Task: find, among 10 crystals that contain indium, a crystal whose band gap is 0.457 eV (tolerance 0.060 eV). Method: PBE+D3(BJ), program: Quantum ESPRESSO 7.5, one candidate per run. The crystal structures had been relaxed with PBE beforehand.

Known in advance for every candidate: the mean atomic mass.

| candidate | structure | mean atomic mass (u) |
|---|---|---|
| Al3In3SbAs2P3 | Pm | 65.83 |
| AlIn | Fd-3m | 70.90 |
| InP | zinc blende | 72.90 |
| SrGa2In2 | Imm2 | 91.34 |
| AlGaIn2O6 | Pm | 42.23 |
| AlGaIn2O6 | P-6m2 | 42.23 |
| Al2GaInCu4O8 | P2/m | 38.79 |
| AlGaInSb3 | Pmn2_1 | 96.13 |
| GaInN2 | P-4m2 | 53.14 |
| GaInAsP | R3m | 72.61 |

The choice is guided by earlier results for crystals that contain indium: in these, a higher mean atomic mass mostly comes with a smaller band gap.

First candidate: SrGa2In2, with 0.000 eV.

To raise the result, InP is taken next, with a lower mean atomic mass of 72.90 u. It gives 0.439 eV.

This crystal meets the target 0.457 eV within the tolerance, so it is the one sought. The search ends after two runs.